Using tblite 0.8.0 and GFN1-xTB, we search for the biaxial strain in the (001) plane at which Ti2N (rutile) reaches a density of 4.98 g/cm³ within 0.01 g/cm³. Calculations are available only at the following settings: -1, -0.5, 0, +0.5 and +1 %.

We begin at 0 % and obtain 4.92 g/cm³. Recall that stretching a crystal usually lowers its density. The value so far being too low, the next run takes −0.5 %, and the result is 4.95 g/cm³. Drawing a straight line through the last two points gives an estimate of about −1.00 %. We run the nearest setting, −1 %, and get 4.98 g/cm³. Here the result meets the target within the tolerance, and the search is complete after three runs.